## Locating a desired transverse speed of sound among crystals of space group R3m

I searched 13 crystals of space group R3m for a transverse speed of sound of 1.822 km/s within 0.040 km/s. The transverse speed of sound of each candidate was computed individually with Stillinger-Weber in LAMMPS 22 Jul 2025. The search draws on the known mean atomic mass of each candidate, given in this table.

| candidate | mean atomic mass (u) |
|---|---|
| CdHgTeS | 118.16 |
| Zn4HgS5 | 62.24 |
| ZnCd4Te5 | 115.30 |
| Zn6HgTe7 | 106.15 |
| Zn3Cd2Te4Se | 101.03 |
| Zn4CdTeS4 | 62.98 |
| ZnCd3Te3Se | 108.05 |
| Zn2Cd3Te3S2 | 91.49 |
| Zn2CdHgSe4 | 94.96 |
| Zn3Cd2Te2S3 | 77.23 |
| Zn3Cd2Se2S3 | 67.51 |
| ZnCdSe2 | 83.93 |
| ZnCd4Te4Se | 110.44 |

In earlier results for crystals of space group R3m, those with a higher mean atomic mass mostly had a lower transverse speed of sound. I relied on this when choosing the next candidate.

A first calculation for CdHgTeS gave 1.752 km/s. The value was too low. ZnCd4Te5 has a lower mean atomic mass (115.30 u) and gave 1.847 km/s. That places the crystal within the tolerance, and the search among the candidates ended there.